Task: find the pressure at which FePd (P4/mmm) has a mean nearest-neighbour distance of 2.6611 Å, within 0.0010 Å. The runs use MEAM in LAMMPS. We can run the calculation at 0, 2.5, 5, 7.5 and 10 GPa only.

First run: 10 GPa. Result: 2.6324 Å.

The value so far is too low. We know that pressure usually brings the atoms closer together. So the next setting is 7.5 GPa. It gives 2.6387 Å.

The last two runs give a straight line. It reaches the target at about -1.4 GPa. We run at 0 GPa, the nearest setting, and get 2.6617 Å.

The result is close enough to 2.6611 Å. The search ends after three runs.